### A search of crystals that contain hafnium for a prescribed formation energy

For 13 crystals that contain hafnium, the formation energy is not yet known. The crystal that reaches −0.618 eV/atom, within 0.100 eV/atom, is located by calculating the candidates successively with PBEsol in Quantum ESPRESSO. Each candidate is listed below with its mean atomic mass, a quantity already known:

| candidate | mean atomic mass (u) |
|---|---|
| HfTa3Al2C2 (P3m1) | 100 |
| HfCrCN (R3m) | 64 |
| Hf2N2O (I4/mmm) | 80 |
| Hf3NbO8 (Cmmm) | 63 |
| CaHfSnPbO6 (F-43m) | 64 |
| Zr2HfCN2 (I4/mmm) | 67 |
| HfTiAg (I4mm) | 111 |
| Hf5SiN8 (I-4) | 74 |
| HfTiW2O8 (P1) | 60 |
| CaHfAg2Sn4 (P4/mmm) | 114 |
| Sr2HfSnO6 (P4/mmm) | 57 |
| SrHf3O6 (R32) | 72 |
| Zr2Hf3W3C4 (P3m1) | 110 |

Earlier results for crystals that contain hafnium show that those with a higher mean atomic mass mostly have a higher formation energy. This guides the choice of candidates.

Starting with Zr2HfCN2, one obtains a formation energy of −1.682 eV/atom.

Being too low, this result points to a crystal with a higher mean atomic mass. The choice falls on Hf2N2O (80 u), which yields −2.326 eV/atom.

The outcome for Hf2N2O departs from what the mean atomic mass would suggest, moving away from the target. With this in mind, the search is continued. Since the value is too low, Zr2Hf3W3C4 is calculated next, its mean atomic mass (110 u) being higher. The result is −0.260 eV/atom.

A straight line through the preceding two results points to a mean atomic mass of about 105 u. The candidate nearest this value is HfTa3Al2C2 (100 u), for which −0.629 eV/atom is obtained.

This crystal therefore meets the requirement, and the search ends.